We want to know at which biaxial strain in the (001) plane the mean nearest-neighbour distance of MnGa4 (Im-3m) comes to 2.453 Å, allowing 0.002 Å either way. PET-OMat-S calculations in UPET will tell us. The available runs cover -1.2, 0, +1.2 and +2.4 %, and no other settings.

The calculation at 0 % comes out at 2.430 Å. So far the value is too low. Since stretching a crystal usually moves its atoms apart, the next run uses +2.4 %, which gives 2.454 Å. We are within the tolerance now, so the search stops here after two runs. By interpolation, the setting for exactly 2.453 Å is about +2.30 %.